## Adjusting biaxial strain in the (111) plane to reach a chosen mean nearest-neighbour distance in SrSi2 (P4_132)

The question addressed is which biaxial strain in the (111) plane gives SrSi2 (P4_132) a mean nearest-neighbour distance of 2.6155 Å to within 0.0060 Å. The answer comes from a series of PBEsol calculations in GPAW 26.7.0. No runs can be made between the listed settings, which are -4.5, -3, -1.5 and 0 %.

At 0 %, the starting point, the result is 2.6643 Å. The latest result is too high. The next setting is taken from the side indicated by the fact that stretching a crystal usually moves its atoms apart, so the search proceeds to -3 %, where the value is 2.6044 Å.

The runs at -3 % and 0 % fall on either side of the target, so -1.5 % is tried between them, giving 2.6336 Å. The settings -3 % and -1.5 % are neighbours among those available, and the target of 2.6155 Å lies between their results, yet neither result falls within the tolerance. The closest is -3 %, with 2.6044 Å. A straight line between the two results reaches the target at about -2.4 %.